Search among crystals of space group Pm for a target effective electron mass

This search determines which of 14 crystals of space group Pm reaches an effective electron mass of 1.704 mₑ within 0.040 mₑ. The effective electron mass is obtained with PBE+D3(BJ) in the unnamed plane-wave code, for one candidate per run.

The band gap of each candidate, known from earlier calculations, is listed below.

| candidate | band gap (eV) |
|---|---|
| Bi4SeS5 | 0.47 |
| CrWO6 | 1.92 |
| In8Se5S3 | 0.52 |
| Cd2Bi2BrClO4 | 2.79 |
| CrTeO6 | 0.90 |
| ZrPtSe2S2 | 0.34 |
| In4Se3S | 0.42 |
| GaIn3SeS3 | 0.69 |
| GaIn3Se2S2 | 0.54 |
| GaIn3S4 | 0.81 |
| ZrHfSn2S8 | 0.84 |
| In4Te2SeS | 0.32 |
| As2SeSBrCl | 1.24 |
| As4Se2S2Br3Cl | 1.17 |

Among crystals of space group Pm, a larger band gap has mostly gone with a larger effective electron mass in earlier results. The next candidate is chosen on this basis. Candidate 1: ZrHfSn2S8. Calculated effective electron mass: 0.743 mₑ. Below target. Selecting a larger band gap: CrWO6, band gap 1.92 eV, result 1.732 mₑ. The result agrees with the target of 1.704 mₑ within the tolerance. This crystal is therefore the one sought, found after two runs.